The question here is at which biaxial strain in the (001) plane the in-plane stress of RuOsB4 (Pmm2) reaches 9.909 GPa, within 1.000 GPa. Calculations with MACE-MPA-0 in MACE are used to answer it. Runs are possible at -2, -1, +1 and +2 % and at no other setting.

At -1 %, the first calculation gives -6.410 GPa. The value so far is too low. Since more stretching needs more tensile stress, the next run moves to +1 %, which gives 5.390 GPa. A linear estimate from the last two runs puts the target at about +1.8 %. We run the nearest available setting, +2 %, and get 9.953 GPa. That is within the accepted range of the target, so the search finishes here.